Mean nearest-neighbour distance of KNaTa2O6 (P4/mmm) tuned by biaxial strain in the (110) plane

Calculations with PBE in VASP were used to find the biaxial strain in the (110) plane that brought the mean nearest-neighbour distance of KNaTa2O6 (P4/mmm) to 2.1447 Å, within 0.0020 Å. Runs were possible only at -2.4, -1.2, 0, +1.2 and +2.4 %.

A first calculation at 0 % gave 2.1609 Å. So far the result was too high. It is known that stretching a crystal usually moves its atoms apart. On that basis -2.4 % was chosen next. It gave 2.1286 Å. The last two results, joined by a straight line, put the target near -1.2 %. The next run was at -1.2 %, the closest available, and gave 2.1447 Å. The result lay within the tolerance, so the search stopped there.